Target: band gap of CdS (zinc blende) at 1.12 eV ± 0.01 eV. Variable: pressure. Method PBEsol, program VASP. Runs are available only at 0, 2, 4 and 8 GPa.

At 8 GPa: 1.21 eV. Result of the first run is above the target. That run already sat at the limit of the range, so the search can only move one way. 4 GPa gives 1.12 eV. That meets the tolerance. No further runs needed.